A screen of point defects in crystals that contain sulfur for a chosen change in volume per atom

To find which of 10 point defects in crystals that contain sulfur reaches a change in volume per atom of 0.94 % within 0.10 %, the candidates are calculated in turn with SevenNet-0 in SevenNet. The table below lists the distance to the site's neighbours of each candidate, taken from earlier calculations.

| candidate | crystal structure | defect | mean distance to neighbours (Å) |
|---|---|---|---|
| Zn3Hg2Se3S2 | R3m | Ga-doped, cell of 30 atoms | 2.381 |
| Mg8Se5S3 | R3m | 11.1% As | 2.596 |
| FeAsS | P2_1/c | Se-doped, cell of 36 atoms | 2.415 |
| FeCu2SnS4 | Fmm2 | Sb-doped, cell of 32 atoms | 2.588 |
| Zn2Cd2TeS3 | P3m1 | Cl-doped, cell of 32 atoms | 2.776 |
| Li5CuSO2 | P4/mmm | As-doped, cell of 36 atoms | 2.691 |
| Zn3SeS2 | P3m1 | P-doped, cell of 24 atoms | 2.327 |
| BaZrS3 | Pnma | 12.5% Bi | 2.738 |
| Pb7Te2S5 | C2/m | Sb-doped, cell of 28 atoms | 2.999 |
| Zn2Cd3HgS6 | Cm | Mg-doped, cell of 36 atoms | 2.457 |

Earlier results for point defects in crystals that contain sulfur show that those with a larger distance to the site's neighbours mostly have a larger change in volume per atom. The next candidate is chosen with this in mind.

For the first candidate, As-doped Li5CuSO2, the calculation gives 1.71 %. Because the value is too high, the search turns to Sb-doped FeCu2SnS4, which has a smaller distance to the site's neighbours (2.588 Å). The calculation gives 0.31 %. The last two results, joined by a straight line, meet the target at a distance to the site's neighbours of about 2.634 Å. Of the remaining crystals, Mg8Se5S3 with 11.1% As (2.596 Å) is closest. It gives 0.97 %. With this result inside the tolerance, the crystal is identified, and the workflow stops after three runs.